The task is to find, among 13 crystals that contain aluminium, a crystal whose formation energy is -0.526 eV/atom within 0.080 eV/atom. Each candidate is calculated in turn with PBEsol, using GPAW.

The table below gives the mean nearest-neighbour distance of each candidate, taken from earlier calculations.

| candidate | mean nearest-neighbour distance (Å) |
|---|---|
| Al2Ge2O7 (C2/c) | 1.760 |
| Sc2AlN3 (C2/c) | 2.126 |
| Al3InSbAs3 (Ima2) | 2.513 |
| AlIn5Sb4As2 (Cm) | 2.660 |
| Al3GaIn2Sb2As4 (C2) | 2.540 |
| Al4GeSb2Se (I-42m) | 2.527 |
| TiAl5Ir (P4/mmm) | 2.583 |
| AlGa3O6 (R3) | 1.928 |
| Al3As2P (Cc) | 2.404 |
| TaAl (C2/m) | 2.793 |
| Al2GaAs3 (Cm) | 2.461 |
| LiAl2Pd (Heusler) | 2.625 |
| TiAl3 (P4/mmm) | 2.774 |

In earlier results for crystals that contain aluminium, those with a larger mean nearest-neighbour distance have mostly had a higher formation energy, so we choose candidates with this in mind. For the first candidate, AlIn5Sb4As2, we obtain a formation energy of -0.120 eV/atom. To bring the value down, we move to Al3InSbAs3, whose mean nearest-neighbour distance of 2.513 Å is smaller. Its result is -0.277 eV/atom. The result is above the target. The next candidate should have a smaller mean nearest-neighbour distance, and Al3As2P, at 2.404 Å, gives -0.478 eV/atom. That matches the target of -0.526 eV/atom, so this crystal is the one sought.